### Finding the pressure at which ZnCd2SeS2 (P3m1) reaches a given density

Using PET-MAD-S 1.6 in UPET, we search for the pressure at which the density of ZnCd2SeS2 (P3m1) lies within 0.02 g/cm³ of 5.15 g/cm³. The setting cannot be varied freely here, because results can be obtained at 0, 1.5, 3, 4.5 and 6 GPa and at no other values.

At 0 GPa, the starting point, the result is 4.91 g/cm³. At this stage the value is too low. It is known that pressure raises the density, and so the setting 3 GPa should bring the value closer to the target. The run gives 5.14 g/cm³. The result is within the tolerance of the target, so we stop here, having made two runs.